**Which of the crystals of space group I4/mmm that contain cobalt has the wanted minimum optical phonon frequency**

Among 10 crystals of space group I4/mmm that contain cobalt, which one has a minimum optical phonon frequency of 177.7 cm⁻¹, within 2.0 cm⁻¹? EAM calculations in LAMMPS are run for one candidate at a time.

The table below gives the volume per atom of every candidate. These values come from earlier calculations.

```
candidate  volume per atom (Å³)
Co2Ag                     13.33
Fe2CoPt                   11.90
FeCo2                     11.27
Fe2CoPd                   12.49
Fe4Co3Ni                  11.41
Ti3Co4                    13.71
Fe2CoNi                   11.37
Co3Ag                     12.89
Fe3Co2                    11.43
CoCu2                     11.60
```

For crystals of space group I4/mmm that contain cobalt, earlier results indicate that the minimum optical phonon frequency is mostly lower where the volume per atom is larger. The search uses this to decide which candidate to try. Starting with Fe3Co2 gives a minimum optical phonon frequency of 169.5 cm⁻¹. Too low, so the search moves to a smaller volume per atom. FeCo2 has 11.27 Å³ and gives 177.5 cm⁻¹. This is the crystal searched for. The search ends.